# Finding the biaxial strain in the (001) plane that gives Na9Ga4 (Cmcm) a target volume per atom

The volume per atom of Na9Ga4 (Cmcm) should come to 26.9 Å³, within 0.1 Å³. Runs with PET-OMat-S in UPET search for the biaxial strain in the (001) plane that gives it. Calculations can be done at -4.5, -3, -1.5 and 0 % and at no other settings.

First run at -3 %: 25.6 Å³. Stretching a crystal usually gives it more volume. With the current value too low, the next setting is -1.5 %, which yields 26.2 Å³. Drawing a straight line through the last two results puts the target near +0.3 %. The closest available setting is 0 %, which gives 26.9 Å³. This is within tolerance of the target, so the search ends.

The table lists every run from this page in the order it was made.

```
strain (%),volume per atom (Å³)
-3,25.6
-1.5,26.2
0,26.9
```